### Tuning the density of HfWSe5 (I4mm) by pressure

The density of HfWSe5 (I4mm) should come to 4.53 g/cm³, within 0.02 g/cm³. The pressure that achieves this is sought with PBE in GPAW 26.7.0. The available settings are 0, 1, 2 and 3 GPa, and nothing in between can be run.

Run one: 0 GPa, giving 4.41 g/cm³. So far the result is too low, and pressure raises the density. That points to 2 GPa, which gives 4.64 g/cm³. From the last two runs, a linear estimate gives roughly 1.0 GPa. 1 GPa is the nearest setting on offer, and it yields 4.52 g/cm³. That is within the tolerance of the target, so the search ends.